Searching crystals that contain aluminium for a target effective hole mass

The task is to identify which of 14 crystals that contain aluminium reaches an effective hole mass of 0.70 mₑ within 0.06 mₑ. Calculations with PBEsol in VASP treat one candidate at a time.

Earlier calculations give the band gap of each candidate, listed in the following table.

| candidate | structure | band gap (eV) |
|---|---|---|
| AlIn3P4 | P-43m | 1.2 |
| Al8Sb3As2P3 | Pm | 0.6 |
| Al2In4As3P3 | Pmm2 | 0.6 |
| AlInCdSe4 | I-4 | 1.4 |
| LaYAl2O6 | P2_1/c | 3.3 |
| Al3InSb2As2 | Pmm2 | 0.4 |
| AlGa2BN4 | P-42m | 2.9 |
| Al2GaAs2P | Cm | 1.3 |
| Al4GaInN6 | P1 | 2.6 |
| ZnAl6SiN8 | Pm | 2.8 |
| TaAl2PO8 | P2 | 3.5 |
| AlInAs2 | F-43m | 0.6 |
| Al2Ga2InAs5 | I-4m2 | 0.6 |
| Zn3AlGaN4 | Cc | 0.9 |

Among crystals that contain aluminium, a larger band gap mostly goes with a larger effective hole mass, according to earlier results. The search makes use of this. Starting with Al3InSb2As2, the effective hole mass is found to be 0.12 mₑ. This result is too low, so the next candidate has a larger band gap: Al2GaAs2P, with 1.3 eV. It gives 0.22 mₑ. Too low a value calls for a larger band gap, so Al4GaInN6 (2.6 eV) follows. It gives 0.71 mₑ. The crystal therefore meets the requirement, and no further candidate is examined.